The target is an ionisation energy of 5.50 eV, within 0.05 eV, and the candidates are 10 films with (100) faces. Calculations with PBE in Quantum ESPRESSO 7.5 are run for one of them at a time. From earlier calculations we already know the mean nearest-neighbour distance of every candidate. They are collected here.

| candidate | crystal structure | film | mean nearest-neighbour distance (Å) |
|---|---|---|---|
| TaNbO5(100) | Pmn2_1 | 7.7 Å | 1.8672 |
| Zn2CdS3(100) | I-4m2 | 5.9 Å | 2.3541 |
| AlFeF5(100) | Immm | 5.4 Å | 1.8245 |
| ZnSiO3(100) | C2/m | 17.8 Å | 1.8098 |
| Pb4TeS3(100) | C2/m | 14.2 Å | 2.8045 |
| SnSiO4(100) | Pmn2_1 | 9.0 Å | 1.8198 |
| MgCd4Te5(100) | Imm2 | 4.7 Å | 2.7773 |
| Al2InP3(100) | Cmc2_1 | 12.0 Å | 2.3842 |
| AlGaO3(100) | C2/m | 15.7 Å | 1.8460 |
| SiGeN2O(100) | P2_1 | 9.7 Å | 1.6909 |

In earlier results for films with (100) faces, the mean nearest-neighbour distance and the ionisation energy mostly move in opposite directions: a larger mean nearest-neighbour distance tends to come with a lower ionisation energy. This informs which candidate we take.

We start with AlGaO3(100), which gives 6.89 eV.

That is too high, so we turn to a crystal with a larger mean nearest-neighbour distance: MgCd4Te5(100), whose mean nearest-neighbour distance is 2.7773 Å. It gives 5.51 eV.

This is the crystal we were looking for, and the search ends here.